### Search over biaxial strain in the (001) plane for a chosen maximum zone-centre phonon frequency without LO shift of TaAs (I4_1md)

The question is which biaxial strain in the (001) plane brings the maximum zone-centre phonon frequency without LO shift of TaAs (I4_1md) to 272.4 cm⁻¹, within 0.8 cm⁻¹. Each run uses LDA in VASP 6.6.1. Only the settings -2.25, -1.5, -0.75 and 0 % are available for runs.

At −0.75 %, the result is 266.9 cm⁻¹. This is below the target. To find the direction, a second run follows at 0 %, giving 261.4 cm⁻¹. The last two runs, joined by a straight line, point to about −1.50 %. −1.5 % is the closest available and gives 272.2 cm⁻¹. This is within tolerance of the target, 272.4 cm⁻¹, and the search ends after three runs.

The table below lists each run in the order it was made.

| strain (%) | max. phonon at Γ, no LO shift (cm⁻¹) |
|---|---|
| −0.75 | 266.9 |
| 0 | 261.4 |
| −1.5 | 272.2 |